My goal was a volume per atom of 11.67 Å³ for Ti2N (rutile), within 0.03 Å³, by adjusting the biaxial strain in the (110) plane. I did the calculations in the unnamed code at the PBEsol level. I can't choose the setting freely. The runs can be done at -3, -2, -1 and 0 % and at no other values.

My first run, at 0 %, gave 12.03 Å³.

The last result was too high, and since stretching a crystal usually gives it more volume, -2 % was the sensible next setting. That run gave 11.67 Å³.

With 11.67 Å³ at -2 %, the target of 11.67 Å³ is met. Altogether that was two runs.